## Crystals of space group P4/mmm screened for a target Young's modulus

Among 10 crystals of space group P4/mmm, the task is to find one with a Young's modulus of 309.1 GPa, within 5.0 GPa. The Young's modulus is calculated with r2SCAN in the unnamed code, one candidate at a time. The table below lists the volume per atom of every candidate, taken from earlier calculations.

```
candidate  volume per atom (Å³)
YInN2                    13.758
Ca3MgO4                  12.827
SrCaTe2                  35.207
SrGe2PbO6                11.169
TaAl2Rh                  15.115
TiAlIr2                  14.274
YAlN2                    12.082
Hf2SiC                   15.764
Y2Sc5GaN8                12.067
YGaN2                    12.597
```

In earlier results for crystals of space group P4/mmm, the volume per atom and the Young's modulus mostly move in opposite directions, so that a larger volume per atom tends to mean a lower Young's modulus. The candidates are picked with this in mind.

1. A first calculation for TaAl2Rh gives a Young's modulus of 208.4 GPa.
2. This is too low, so the next candidate has a smaller volume per atom: SrGe2PbO6, whose volume per atom is 11.169 Å³. It gives 314.8 GPa.
3. A linear estimate from the last two results places the target near a volume per atom of 11.380 Å³. The closest remaining candidate is Y2Sc5GaN8 (12.067 Å³), which gives 339.4 GPa.
4. Against expectation, Y2Sc5GaN8 lies further from the target. The volume per atom alone does not decide the outcome, so the search goes on. Since the value is too high, the next choice is TiAlIr2, with a larger volume per atom of 14.274 Å³. The result is 309.8 GPa.

That value is close enough to 309.1 GPa, so this crystal is the one sought, found after four runs.